We want to find the biaxial strain in the (0001) plane at which the strain normal to the plane of AlGa2InO6 (R3) reaches 1.1 %, within 0.2 %. We answer this with calculations using SevenNet-0 in SevenNet. The runs are limited to -2.4, -1.2, +1.2 and +2.4 %.

At +2.4 %, the first run gives -1.8 %. It is known that a crystal that is stretched in a plane usually gets thinner across it. The current value is too low, so the next setting was -1.2 %. This run gave 1.0 %. That is close enough to the target of 1.1 %. The search stops here.